Matching a target lattice parameter c within crystals of the NiAs type that contain selenium

Sought is a crystal among 11 crystals of the NiAs type that contain selenium whose lattice parameter c lies within 0.08 Å of 7.41 Å. Calculations use PET-OMat-S in UPET 0.3.1, one candidate after another.

Each candidate's mean atomic mass is listed here:

| candidate | mean atomic mass (u) |
|---|---|
| HfSe | 128.73 |
| MgSe | 51.64 |
| SbSe | 100.37 |
| PbSe | 143.09 |
| SnSe | 98.84 |
| ZrSe | 85.10 |
| GaSe | 74.35 |
| CoSe | 68.95 |
| MnSe | 66.95 |
| CrSe | 65.48 |
| BeSe | 43.99 |

Guide for the choice: in earlier results for crystals of the NiAs type that contain selenium, the lattice parameter c is mostly larger where the mean atomic mass is higher.

For CrSe, the first candidate, the calculation gives 6.20 Å. Below the target: a higher mean atomic mass is needed, and SnSe, at 98.84 u, gives 7.39 Å. Here the crystal meets the target of 7.41 Å, and no further candidates need checking.